### The share of Ni replaced by Co at which Al7Ni5Pt2 (P2/m) reaches a given formation energy

For Al7Ni5Pt2 (P2/m), the question is which share of Ni replaced by Co brings the formation energy to -0.7596 eV/atom, within 0.0040 eV/atom. Runs with r2SCAN in VASP settle it. Calculations are available only at the following settings: 0, 20, 60, 80 and 100 %.

We begin at 80 % and obtain -0.7309 eV/atom. Since the value is too high and a single run gives no direction, a further run follows at 100 %. It gives -0.7091 eV/atom. A straight line through the last two points meets the target at about 54 %. The nearest available setting, 60 %, yields -0.7434 eV/atom. The direction was right but the distance too small. The next run, at 20 %, gives -0.7615 eV/atom. This lies within the tolerance of the target, so the search ends after four runs.